We ask at which biaxial strain in the (001) plane the density of Co2NiRh (Pmm2) reaches 10.124 g/cm³, within 0.010 g/cm³. We answer this with PBEsol calculations in VASP. Calculations are available only at -0.75, 0, +0.75 and +1.5 %.

Our first run uses 0 % and returns 10.214 g/cm³. The current result is too high. It is known that stretching a crystal usually lowers its density. This points to +0.75 %, which yields 10.121 g/cm³. With this result inside the tolerance, the search stops. By interpolation, the setting for exactly 10.124 g/cm³ is about +0.726 %.